Target: an effective hole mass of 1.14 mₑ within 0.10 mₑ, among 10 crystals of two elements. Each candidate is calculated in turn with PBEsol in SIESTA. Prior structure relaxation: r2SCAN. From previous calculations, the candidates have the following band gaps:

| candidate | structure | band gap (eV) |
|---|---|---|
| Cs2Se3 | Cmc2_1 | 0.720 |
| Ta2O5 | Cm | 2.961 |
| HfO2 | Pca2_1 | 4.263 |
| SeO3 | R-3c | 0.708 |
| Si11Ge | C2 | 0.454 |
| TiO2 | I4_1/amd | 2.049 |
| Al2O3 | Pna2_1 | 4.989 |
| Cs2Te3 | Cmc2_1 | 0.497 |
| Ga2Se3 | Cc | 1.136 |
| TiO2 | C2/m | 2.737 |

The search is guided by earlier results for crystals of two elements: where the band gap is larger, the effective hole mass is mostly larger as well.

The first candidate, Cs2Se3, gives 2.24 mₑ. The result is too high, which points to a smaller band gap. The next candidate is therefore Si11Ge, with a band gap of 0.454 eV, and it gives 0.20 mₑ. Since the target is undershot, the next candidate is SeO3, whose band gap is larger at 0.708 eV, and it returns 2.35 mₑ. Above the target, so a smaller band gap is tried next. Cs2Te3, at 0.497 eV, gives 1.10 mₑ. Close enough to 1.14 mₑ, so this is the crystal sought.